The question addressed here is which of 13 crystals that contain mercury has a formation energy of -0.779 eV/atom, within 0.070 eV/atom. The formation energy is calculated for one candidate at a time with PBEsol in GPAW 26.7.0. The mean atomic mass of each candidate is already known and is listed in the following table.

```
candidate                  mean atomic mass (u)
HgSnSe2 (P-4m2)                           119.3
Mn2HgS3 (P3m1)                             67.8
Ag2HgSnSe3S (Cm)                          100.5
CdHg2Te3 (Imm2)                           149.4
CdHgSb (half-Heusler)                     144.9
HgCdTe2 (R-3m)                            142.1
Cu2HgGeTe2S2 (Fmm2)                        90.0
BeHgF3 (cubic perovskite)                  53.3
Mg3Zn3Cd4Hg2S12 (P31m)                     62.7
MgZn3Hg2Se6 (P1)                           91.3
MgHgGeSnO6 (R3)                            51.2
MgHg3Te2Se2 (P3m1)                        129.9
HfHgO3 (R32)                               85.4
```

The choice of candidates rests on earlier findings for crystals that contain mercury, according to which their mean atomic masses and formation energies mostly increase together.

The first calculation concerns Ag2HgSnSe3S and yields a formation energy of -0.220 eV/atom. Since the value exceeds the target, the search turns to a crystal with a lower mean atomic mass, namely Mn2HgS3 (67.8 u). The result is -0.284 eV/atom. Because this value is above the target, the next calculation concerns MgHgGeSnO6, whose mean atomic mass is lower, at 51.2 u. It returns -1.668 eV/atom. According to a straight line through the two most recent results, the target corresponds to a mean atomic mass of about 61.9 u. The candidate closest to this value is Mg3Zn3Cd4Hg2S12, with 62.7 u, and it produces -0.791 eV/atom. With this value the search is complete, as this crystal meets the requirement.